**Picking out one of the films that contain lithium by its surface energy**

Which of 11 films that contain lithium has a surface energy of 1.2 J/m², within 0.1 J/m²? To find out, we calculate the surface energy with SevenNet-l3i5 in SevenNet, one candidate at a time.

Earlier calculations already give the mean nearest-neighbour distance of each candidate, as listed in the following table.

```json
[
  {"candidate": "Li2CuO2(010)", "crystal structure": "Immm", "film": "5.6 Å", "mean nearest-neighbour distance (Å)": 1.927},
  {"candidate": "Li3PSe2S2(100)", "crystal structure": "P-42_1m", "film": "6.2 Å", "mean nearest-neighbour distance (Å)": 2.243},
  {"candidate": "Li2AgGe(0001)", "crystal structure": "R-3m", "film": "14.4 Å", "mean nearest-neighbour distance (Å)": 2.627},
  {"candidate": "KNaLi2Te2(110)", "crystal structure": "Pmma", "film": "9.3 Å", "mean nearest-neighbour distance (Å)": 2.895},
  {"candidate": "Li2PtSb(110)", "crystal structure": "F-43m", "film": "6.7 Å", "mean nearest-neighbour distance (Å)": 2.637},
  {"candidate": "LiTiO2(001)", "crystal structure": "I4_1/amd", "film": "4.2 Å", "mean nearest-neighbour distance (Å)": 2.012},
  {"candidate": "Li4Mg2GaAu(11-20)", "crystal structure": "R3m", "film": "11.5 Å", "mean nearest-neighbour distance (Å)": 2.734},
  {"candidate": "Li2LuIn(110)", "crystal structure": "Heusler", "film": "9.6 Å", "mean nearest-neighbour distance (Å)": 2.917},
  {"candidate": "Li2O(110)", "crystal structure": "antifluorite", "film": "11.5 Å", "mean nearest-neighbour distance (Å)": 1.980},
  {"candidate": "LiTaO3(11-20)", "crystal structure": "R3c", "film": "7.7 Å", "mean nearest-neighbour distance (Å)": 1.917},
  {"candidate": "LiMgPtSn(110)", "crystal structure": "F-43m", "film": "9.1 Å", "mean nearest-neighbour distance (Å)": 2.728}
]
```

A useful guide here comes from earlier results for films that contain lithium. In these, a larger mean nearest-neighbour distance is mostly found together with a lower surface energy, and we chose candidates accordingly.

We start with Li2AgGe(0001). Its surface energy is 0.5 J/m². That is too low. The next candidate should have a smaller mean nearest-neighbour distance, so we choose LiTaO3(11-20), with 1.917 Å, and obtain 1.2 J/m². So this is the crystal that was sought, and the search ends at this point.